**Identifying a crystal with a chosen effective electron mass among crystals of space group P-3m1**

We search 14 crystals of space group P-3m1 for one with an effective electron mass of 0.48 mₑ to within 0.03 mₑ, computing each candidate in turn with r2SCAN in VASP. For each candidate, the minimum direct gap is known from earlier calculations and is listed below.

<table>
<tr><th>candidate</th><th>minimum direct gap (eV)</th></tr>
<tr><td>SrZn2N2</td><td>0.9</td></tr>
<tr><td>ScAl2InO6</td><td>3.8</td></tr>
<tr><td>KTlCl2</td><td>4.2</td></tr>
<tr><td>CsAgCl2</td><td>3.2</td></tr>
<tr><td>Li6I3N</td><td>2.7</td></tr>
<tr><td>Hf2CN4</td><td>3.1</td></tr>
<tr><td>Zr2CN4</td><td>2.6</td></tr>
<tr><td>CaAg2S2</td><td>1.3</td></tr>
<tr><td>Ti2CN4</td><td>1.7</td></tr>
<tr><td>SrAg2Se2</td><td>1.0</td></tr>
<tr><td>BaMg2Sb2</td><td>1.9</td></tr>
<tr><td>YGa5N6</td><td>1.3</td></tr>
<tr><td>Ba2MgO3</td><td>2.7</td></tr>
<tr><td>CaMg2N2</td><td>2.8</td></tr>
</table>

Earlier results for crystals of space group P-3m1 show that a larger minimum direct gap mostly goes with a larger effective electron mass, which guides the choice of candidates.

1. The first candidate is YGa5N6, with an effective electron mass of 0.28 mₑ.
2. To raise the result, the search moves to a larger minimum direct gap with BaMg2Sb2 (1.9 eV), which gives 0.34 mₑ.
3. A linear estimate from the last two results places the target near a minimum direct gap of 3.3 eV. The closest remaining candidate, CsAgCl2 at 3.2 eV, yields 0.37 mₑ.
4. Too low: the next candidate needs a larger minimum direct gap. ScAl2InO6, at 3.8 eV, yields 0.46 mₑ.

This is the crystal sought, and the search ends after four runs.